## Selection of a crystal from crystals with the fcc structure by its elastic constant C11

Using MACE-MPA-0 in MACE 0.3.16, we compute the elastic constant C11 of 13 crystals with the fcc structure one by one until a candidate reaches 49 GPa within 10 GPa.

The following table collects the mean nearest-neighbour distance of each candidate as obtained in earlier calculations.

\begin{tabular}{lr}
\hline
candidate & mean nearest-neighbour distance (Å) \\
\hline
Au & 2.95 \\
Fe & 2.44 \\
Pd & 2.80 \\
Ca & 3.92 \\
Sc & 3.27 \\
Hf & 3.16 \\
Pt & 2.81 \\
La & 3.73 \\
Ni & 2.49 \\
In & 3.38 \\
Sn & 3.39 \\
Sb & 3.37 \\
Sr & 4.26 \\
\hline
\end{tabular}

The choice of candidates follows a trend seen in earlier results for crystals with the fcc structure. In these, a larger mean nearest-neighbour distance usually comes with a lower elastic constant C11. The search begins with Fe, which yields 114 GPa. A larger mean nearest-neighbour distance should lower the result, so we calculate Pt, with 2.81 Å, and find 293 GPa. The rule of thumb fails for Pt, whose result lies further from the target. The mean nearest-neighbour distance alone thus does not determine the result, and we continue. Since the result is too high, the next candidate has a larger mean nearest-neighbour distance. Sr (4.26 Å) gives 21 GPa. From a straight line through the two most recent results, the target corresponds to a mean nearest-neighbour distance of about 4.11 Å. The closest remaining crystal is Ca (3.92 Å), with a result of 18 GPa. Ca departs from the expected trend and moves the value away from the target. Other factors than the mean nearest-neighbour distance play a role, and the search continues. To bring the value up, we move to La, which has a smaller mean nearest-neighbour distance (3.73 Å). Its result is 37 GPa. The value falls short of the target. We therefore choose Sn, whose mean nearest-neighbour distance is smaller at 3.39 Å, and obtain 54 GPa. With this result inside the tolerance, the search identifies this crystal and concludes after six runs.